## Finding the shear strain between [110] and [001] that gives Cr3Si (Pm-3n) the wanted mean nearest-neighbour distance

We looked for the shear strain between [110] and [001] at which the mean nearest-neighbour distance of Cr3Si (Pm-3n) comes to 2.287 Å, give or take 0.001 Å. All runs were done with PBEsol in Quantum ESPRESSO. Runs exist for 0, +2.25, +4.5 and +6.75 % and for no other settings.

We start at 0 %, which gives 2.298 Å. An extreme setting was tried first. The value there is too high. Only one direction is left open. Setting +4.5 % is run next. It yields 2.291 Å. Drawing a straight line through the last two results puts the target near +7.1 %. The nearest setting we can use is +6.75 %, with a result of 2.287 Å. That counts as a match for the target, and the search ends here after three runs.